Tuning the volume per atom of NbC (rock salt) by varying the biaxial strain in the (001) plane

Goal: the biaxial strain in the (001) plane at which NbC (rock salt) has a volume per atom of 11.36 Å³, within 0.02 Å³. Calculations with PBE in GPAW. Choice of setting is restricted to 0, +0.75, +1.5 and +2.25 %.

At 0 % the result is 11.21 Å³.
Value too low. Because stretching a crystal usually gives it more volume, the search moves to +1.5 %. Result: 11.49 Å³.
A straight line through the last two runs reaches the target near +0.80 %. The nearest available setting is +0.75 %, which gives 11.35 Å³.
The target of 11.36 Å³ is met within tolerance, so the search stops here.

The runs are collected in the table below, earliest first.

| strain (%) | volume per atom (Å³) |
|---|---|
| 0 | 11.21 |
| 1.5 | 11.49 |
| 0.75 | 11.35 |